**Finding the share of Li replaced by Cs that gives LiF (rock salt) a prescribed shear modulus**

Calculations with PBEsol in VASP are used to determine the share of Li replaced by Cs at which the shear modulus of LiF (rock salt) equals 13.6 GPa, within 0.7 GPa. It is assumed that runs are possible at 0, 25, 50, 75 and 100 % and at no other settings.

The first run, at 0 %, gives 53.7 GPa. A result that is too high was obtained at the extreme setting used first. Hence only the settings on the remaining side need be considered. With 25 %, the value 17.6 GPa is found. The last step went in the right direction but not far enough, so the setting is moved further, to 75 %. This gives 12.2 GPa. Since the target falls between the values obtained at 25 % and 75 %, an intermediate setting, 50 %, is chosen. The result is 13.9 GPa. This value is accepted, as it lies within the tolerance of the target.